### Which strain along [001] under uniaxial stress gives the wanted band gap for SiGeO4 (P-42_1m)

The band gap of SiGeO4 (P-42_1m) should come to 2.834 eV, within 0.008 eV. The question is which strain along [001] under uniaxial stress achieves this. Runs with WC in Quantum ESPRESSO are used to find out. All structures had first been relaxed with PBEsol. Settings are fixed in advance. They are 0, +0.5, +1 and +1.5 %, and runs are possible at these only.

The opening run uses +1.5 %. It yields 2.778 eV. Run one sat at the edge of the available settings. It came out too low. The remaining candidates all lie on one side. Next is +1 %. Its value is 2.833 eV. This lies within the tolerance. The search took two runs.